For Hf2Se3S (single layer), the biaxial strain in its plane was sought at which the electron affinity equalled 4.475 eV to within 0.010 eV. All runs used HSE06@PBE in GPAW 26.7.0. The crystal structures had been relaxed with PBE beforehand. Only the settings 0, +1.5, +3 and +6 % were available for runs.

A first calculation at 0 % returned 4.685 eV. Since the first run was already at the limit of the range and gave too high a value, the remaining settings all lay in one direction. +1.5 % was selected next. Result: 4.631 eV. A straight line through the last two runs reached the target at about +5.8 %. The nearest available setting was +6 %, which gave 4.478 eV. The result met the target of 4.475 eV within the tolerance, so no further runs were made.